The task is to find, among 12 crystals that contain nickel, one with a volume per atom of 15.3 Å³, give or take 0.2 Å³. Each candidate is calculated in turn with PBEsol in VASP. The mean atomic mass of each candidate is known in advance, as the table shows:

| candidate | structure | mean atomic mass (u) |
|---|---|---|
| Ni3Sn2BiSb | Pm | 106.32 |
| TiNi2 | cubic Laves | 55.08 |
| In2NiCu4Ag | Pm | 81.30 |
| MnFe2Ni5 | C222 | 57.51 |
| Co2Ni4PdPt | Pmmm | 81.77 |
| Al8Ni5Cu2Rh | Cmmm | 46.21 |
| NiCu4AgSn2 | Pm | 82.27 |
| CoNiB2 | P2_1/m | 34.81 |
| Co2Ni5Pt | Cmmm | 75.80 |
| NiAuSi4 | P4/mmm | 61.33 |
| Zn2Ni5Cu | I4/mmm | 60.97 |
| HfNiSiGe | Pm | 84.47 |

Past calculations on crystals that contain nickel point to a trend. A higher mean atomic mass mostly comes with a larger volume per atom. This guides the choice of candidates. Starting with TiNi2, we get 12.1 Å³. The result falls short. We turn to a crystal with a higher mean atomic mass: Co2Ni5Pt, at 75.80 u. Its result is 11.1 Å³. The guide misleads here. The result for Co2Ni5Pt moved away from the target, showing that the mean atomic mass is not everything. We keep going. Since the result falls short of the target, Ni3Sn2BiSb is chosen next for its higher mean atomic mass of 106.32 u. Its value is 18.4 Å³. The result is too high. The next pick is NiCu4AgSn2, with a lower mean atomic mass of 82.27 u. It returns 14.3 Å³. Drawing a straight line through the last two results suggests a mean atomic mass of about 88.14 u. Next is HfNiSiGe, which comes nearest with 84.47 u. It returns 15.2 Å³. That result is close enough to the target of 15.3 Å³. The search ends with this crystal.